Task: find the pressure at which the band gap of AlB3N4 (Imm2) reaches 2.51 eV, within 0.02 eV. Calculations use r2SCAN+D3(BJ) in VASP. Results can be obtained only for 0, 1, 2 and 4 GPa.

Start at 0 GPa. Result: 2.94 eV. Too high on the first run, which used an end setting. The remaining settings all lie on one side. Next: 2 GPa. Result: 2.70 eV. By a straight line through the last two results, the target lies at about 3.6 GPa. Closest setting: 4 GPa. It gives 2.51 eV. The target was 2.51 eV. This result is within the tolerance, so the search stops.